Tuning the transverse speed of sound of TiOs (CsCl type) by share of Os replaced by Ru

The workflow varies the share of Os replaced by Ru for TiOs (CsCl type). It stops when the calculated transverse speed of sound is within 0.020 km/s of 3.429 km/s. All runs use PET-OMAD-S in UPET. Only the settings 0, 33.3, 66.7 and 100 % are available for runs.

The first run is at 33.3 %. It gives 3.066 km/s. The first value falls short of the target. To find the direction, a second run is made at 66.7 %. Its result is 3.219 km/s.

More change in the same direction is needed. The next run uses 100 %. It yields 3.429 km/s. This meets the tolerance. The workflow ends the search.